# Selection of a crystal by substitution energy from lead-doped crystals that contain phosphorus

The task was to identify which of 12 lead-doped crystals that contain phosphorus has a substitution energy of 4.8 eV within 0.1 eV. The substitution energy was computed successively for individual candidates with MACE-MPA-0 in MACE.

The distance to the site's neighbours of each candidate, known from earlier calculations, is listed in the following table.

| candidate | crystal structure | defect | mean distance to neighbours (Å) |
|---|---|---|---|
| TaNbMo2P4 | Amm2 | Pb-doped, cell of 24 atoms | 2.6718 |
| Al3GaAs2P2 | Pm | Pb-doped, cell of 32 atoms | 2.6932 |
| MoP | WC type | Pb-doped, cell of 36 atoms | 2.6361 |
| AlIn3P4 | P-42m | Pb-doped, −2.4% biaxial strain in the (001) plane, cell of 32 atoms | 2.6599 |
| GaAlP2 | P3m1 | Pb-doped, cell of 36 atoms | 2.6860 |
| GaInP2 | P3m1 | Pb-doped, cell of 32 atoms | 2.6596 |
| Ga2In3As2P3 | R3m | Pb-doped, cell of 30 atoms | 2.7125 |
| GaB5As3P3 | P3m1 | Pb-doped, cell of 36 atoms | 2.5157 |
| Al4GaSb4P | R3m | Pb-doped, cell of 40 atoms | 2.8763 |
| AlGaIn4P6 | Cm | Pb-doped, cell of 48 atoms | 2.6846 |
| TaNb3P4 | C2 | Pb-doped, cell of 32 atoms | 2.7037 |
| In2SbP | R3m | Pb-doped, cell of 28 atoms | 2.9305 |

Earlier results for lead-doped crystals that contain phosphorus show that those with a larger distance to the site's neighbours mostly have a lower substitution energy. This trend was used to guide the choice among the candidates.

The calculation for Pb-doped GaAlP2, taken first, gives 2.4 eV.

Since the result is too low, Pb-doped MoP, whose distance to the site's neighbours is smaller at 2.6361 Å, was calculated next, giving 4.8 eV.

This agrees with the target of 4.8 eV within the tolerance, so this crystal is the one sought, identified after two runs.